**A search of crystals that contain calcium for a given volume per atom**

We seek, among 12 crystals that contain calcium, a crystal whose volume per atom is 36.4 Å³ to within 1.0 Å³. Each candidate is calculated in turn using LDA in SIESTA.

Known values of the mean atomic mass for the candidates are as follows.

| candidate | structure | mean atomic mass (u) |
|---|---|---|
| CaSeO4 | I4_1/a | 30.5 |
| CaPd | CsCl type | 73.2 |
| Ca4Se3O | Pm-3m | 51.7 |
| CaMg2Sb2 | P-3m1 | 66.4 |
| Ba3CaRu2O9 | P-3m1 | 53.2 |
| Ca2YTaF12 | C222 | 36.1 |
| CaPbSe2 | R-3m | 101.3 |
| CaHfAl2O6 | P4/mmm | 36.9 |
| Ca2SiO4 | I4/mmm | 24.6 |
| Sr2CaBi2 | P-3m1 | 126.7 |
| BaCaHf2O6 | P4/mmm | 63.0 |
| BaCa2Sb2 | P-3m1 | 92.2 |

Among crystals that contain calcium, a higher mean atomic mass mostly goes with a larger volume per atom, according to earlier results. The search uses this rule.

We begin with CaSeO4 and obtain 11.8 Å³.

The result is below target, so a higher mean atomic mass is called for. CaPbSe2 has 101.3 u and comes out at 26.5 Å³.

This is too low, so a crystal with a higher mean atomic mass is tried next: Sr2CaBi2, whose mean atomic mass is 126.7 u. It gives 36.1 Å³.

Since this agrees with the target 36.4 Å³, the crystal sought has been found.